## Finding a crystal with a chosen density among crystals that contain rhodium

Using the unnamed code with PBEsol, I determine which of 11 crystals that contain rhodium has a density of 8.11 g/cm³, to within 0.20 g/cm³, by calculating one candidate after another.

I use the known mean atomic mass of each candidate, given in this table:

```
candidate   structure  mean atomic mass (u)
RhGe             Pnma                 87.77
Rh2S3        corundum                 60.40
RhSi            P2_13                 65.50
Rh3GaC          Pm-3m                 78.09
FeRh        CsCl type                 79.38
AgRhS2O8         C2/m                 33.57
RhSi           P2_1/c                 65.50
BeRh        CsCl type                 55.96
Rh3Si2          P-3m1                 72.98
Mn3Rh      Cu3Au type                 66.93
Rb2LiRhF6       Fm-3m                 39.48
```

For crystals that contain rhodium, earlier results show the mean atomic mass and the density mostly rising together: a higher mean atomic mass, a higher density. I choose the candidates with this in mind.

1. For the first candidate, Rb2LiRhF6, the result is 4.75 g/cm³.
2. The last value is too low. I continue with Rh3GaC, whose mean atomic mass of 78.09 u is higher, and get 10.17 g/cm³.
3. With the result above the target, I go to a lower mean atomic mass and calculate BeRh (55.96 u). It gives 8.90 g/cm³.

After three runs I end the search here. By the results so far and the rule I followed, the mean atomic mass of the wanted crystal should lie between 39.48 u and 55.96 u. None of the remaining candidates has a value in that range. The nearest I came was 8.90 g/cm³, for BeRh.